Calculations with PBEsol in Quantum ESPRESSO 7.5 are used to find the share of Ga replaced by In at which the band gap of GaCuO2 (R-3m) equals 0.948 eV to within 0.030 eV. Only the settings 0, 33.3, 66.7 and 100 % were available for the runs.

With 100 % as the first setting, the result is 0.407 eV. Because the opening run already used the outermost setting and came out too low, the search could move in one direction only. The next run used 33.3 %, with the result 0.683 eV. Although the last step moved toward the target, it fell short, and 0 % is tried next, giving 0.936 eV. This is within the tolerance, so the search ends here.